To find the biaxial strain in the (0001) plane at which AlP (wurtzite) has a maximum zone-centre phonon frequency without LO shift of 416.8 cm⁻¹ (within 1.0 cm⁻¹), I ran a series of PBE calculations with SIESTA. Only -1, 0, +1 and +2 % are available as settings for the runs.

Starting at −1 %, the calculation yields 439.6 cm⁻¹. The first run used the setting at the very end of the range, and its result was too high, so the search continued with the settings on the only side left, beginning with +1 %. It gave 422.3 cm⁻¹. Drawing a straight line through the two most recent points puts the target near +1.6 %, so the next run is at +2 %, the closest setting available, and it yields 416.5 cm⁻¹. That falls within the tolerance, so no further runs are needed.